This search varies the biaxial strain in the (0001) plane for C (R-3m). The target is a strain normal to the plane of 0.600 %, give or take 0.060 %. The calculations use rev-vdW-DF2 in VASP. The settings available for runs are -2.4, -1.2, +1.2 and +2.4 %, and no others.

First run: at +1.2 %, the value is 0.313 %. This lies below the target. A second run at -2.4 % should show which way to go. It yields -0.666 %. Drawing a straight line through the last two results gives about +2.3 %. The nearest setting we can use is +2.4 %. There the value is 0.608 %. The target of 0.600 % is reached at +2.4 %, where the value is 0.608 %.